**Matching a prescribed effective hole mass within a set of crystals that contain aluminium**

We seek, among 13 crystals that contain aluminium, a crystal whose effective hole mass equals 0.26 mₑ to within 0.04 mₑ. Each candidate is computed in turn with GLLB-SC in GPAW 26.7.0. Crystal structures were relaxed beforehand with PBEsol.

Earlier calculations give the minimum direct gap of each candidate, as listed below.

| candidate | structure | minimum direct gap (eV) |
|---|---|---|
| AlIn2AsP2 | Imm2 | 2.062 |
| ScAlN2 | R-3m | 3.992 |
| AlBN2 | Cm | 5.145 |
| GaAlP2 | P-4m2 | 2.665 |
| AlGaO3 | R3c | 6.530 |
| ScAl2BiO6 | I-42m | 4.908 |
| Al2GaSb3 | I-4m2 | 1.294 |
| Al3GaP4 | P-43m | 2.774 |
| AlAs | wurtzite | 3.114 |
| Al6SbAs2P3 | C2 | 2.007 |
| Al2GaSb3 | P3m1 | 0.987 |
| AlSb | wurtzite | 1.913 |
| Al4Ga4AsP7 | P3m1 | 2.133 |

Among crystals that contain aluminium, a larger minimum direct gap has mostly gone with a larger effective hole mass in earlier results. The choice of candidates follows this trend.

We begin with Al2GaSb3 (I-4m2), obtaining 0.16 mₑ.

Since the value is too low, AlSb is tried next, having a larger minimum direct gap of 1.913 eV. It yields 0.26 mₑ.

This crystal is the one sought, and the search ends after two runs.